Finding the biaxial strain in the (110) plane that gives ZnSnP2 (I-42d) the right volume per atom

The question is which biaxial strain in the (110) plane gives ZnSnP2 (I-42d) a volume per atom of 22.8 Å³, within a tolerance of 0.1 Å³. Each step is a calculation with SG4, carried out in VASP. Runs are available at 0, +1, +2 and +3 % and at no other settings.

To begin with, a run at 0 % gives 22.2 Å³. It is known that stretching a crystal usually gives it more volume. Since the value found so far is too low, the search shifts accordingly to +1 %, where the result is 22.5 Å³. A straight line through the last two runs reaches the target at about +2.0 %. The nearest available setting is +2 %, which gives 22.8 Å³. This result is close enough to the target of 22.8 Å³, and the search stops.